For AlGa2N3 (P3m1), we search for the biaxial strain in the (0001) plane that gives a minimum direct gap of 3.49 eV within 0.01 eV, calculating each setting with GLLB-SC in GPAW. The crystal structures had been relaxed with PBE before these calculations. Keep in mind that calculations are available only at 0, +0.5, +1 and +1.5 %, so the answer has to be one of these settings.

At +0.5 %, the first calculation yields 3.55 eV. Too high. To learn which direction helps, we make a second run at +1 % and obtain 3.52 eV.

Fitting a straight line to the last two results suggests +1.50 %. Rounding to the nearest available setting, we run +1.5 % and get 3.48 eV. That is within the tolerance, which ends the search after three runs.